The task was to set the biaxial strain in the (100) plane so that PtSnS4 (P2/m) had an in-plane stress of 0.984 GPa, within 0.200 GPa. Calculations with PBE+D3(BJ) in VASP 6.6.1 answered it. The answer had to come from runs at -1, -0.5, +0.5 and +1 %. Those were the only settings allowed.

At +1 %, the first run gave 1.698 GPa.

We had a value that was too high. The physics was clear: more stretching needs more tensile stress. So +0.5 % came next. Its result was 0.859 GPa. This was within the tolerance. The search stopped.